Goal: find, among 8 crystals that contain silicon, one with a density of 5.393 g/cm³ (±0.200 g/cm³). Each candidate is calculated in turn with PBE in CP2K.

Known mean atomic mass of each candidate:

```
candidate      structure  mean atomic mass (u)
SiSn2C               R3m                 69.38
HfSiGePbO8            P2                 51.20
Si8GeSn2C5            Cm                 37.17
SiSnC2              P3m1                 42.70
Si3Ge2O10           Imm2                 25.97
Si3Ge                R3m                 39.22
GaCuSi      half-Heusler                 53.78
ZrTaSi2             Immm                 82.09
```

Going by past results for crystals that contain silicon, those with a higher mean atomic mass mostly show a higher density, and the candidate is chosen accordingly.

First candidate HfSiGePbO8, result 7.713 g/cm³.

Too high. A lower mean atomic mass should help, so Si3Ge2O10 (25.97 u) comes next and yields 1.869 g/cm³.

A straight line through the last two results puts the target at a mean atomic mass of about 41.18 u. Closest among those left is SiSnC2 (42.70 u), which gives 5.251 g/cm³.

That is the one, so no further candidates need to be checked.